Which of these 12 crystals that contain oxygen has a shear modulus of 101.52 GPa, within 3.00 GPa? The shear modulus is calculated with rigid-ion Morse in LAMMPS 22 Jul 2025, one candidate at a time. The table below lists the volume per atom of each candidate, as found in earlier calculations.

| candidate | volume per atom (Å³) |
|---|---|
| SrCaO2 (Pnma) | 15.9 |
| Sc2SnO5 (Cmcm) | 13.4 |
| BaSiO3 (cubic perovskite) | 11.3 |
| BaSr3Sn4O12 (Im-3m) | 13.6 |
| TiSiO4 (Pmmm) | 9.4 |
| Mg4ScAlO7 (P6_3/mmc) | 11.4 |
| Mg3ZnO4 (Pm-3m) | 9.4 |
| ZrTi2SnO8 (I-4) | 11.1 |
| MgSc2GeO6 (P2_1/c) | 10.4 |
| BaSrGe2O6 (P4/mmm) | 11.6 |
| ZrTiCoNiO6 (R3) | 11.2 |
| CaGeO3 (cubic perovskite) | 10.5 |

The choice is guided by earlier results for crystals that contain oxygen, where the shear modulus is mostly lower when the volume per atom is larger.

A first calculation for BaSr3Sn4O12 gives a shear modulus of 91.07 GPa. The result is below the target, so the next candidate should have a smaller volume per atom. Sc2SnO5, with 13.4 Å³, comes out at 70.67 GPa. That went the wrong way: Sc2SnO5 is further from the target, which shows that the volume per atom doesn't decide everything. We carry on. Since that is too low, we pick Mg4ScAlO7, whose volume per atom is smaller at 11.4 Å³. Its result is 48.49 GPa. With Mg4ScAlO7, the result moved away from the target instead of toward it. The volume per atom isn't all that counts, so we go on with the search. Since that is too low, we pick Mg3ZnO4, whose volume per atom is smaller at 9.4 Å³. Its result is 103.48 GPa. This crystal is the one we were after, and the search ends.